Finding the pressure that sets the band gap of GeSnO4 (Cmmm)

For GeSnO4 (Cmmm), we search for the pressure that gives a band gap of 3.08 eV within 0.02 eV. The runs use HSE06@PBE in GPAW 26.7.0. Structural relaxation was done separately, with PBEsol. Calculations are available only at 0, 2.5, 5 and 7.5 GPa.

A first run at 0 GPa yields 2.81 eV.
The search began at an end of the available settings. That result falls short of the target. The next candidate is 2.5 GPa, on the only side left. It yields 2.95 eV.
Drawing a straight line through the last two results points to about 4.8 GPa. At the nearest setting, 5 GPa, the result is 3.08 eV.
The result lies within the tolerance. The search ends after three runs.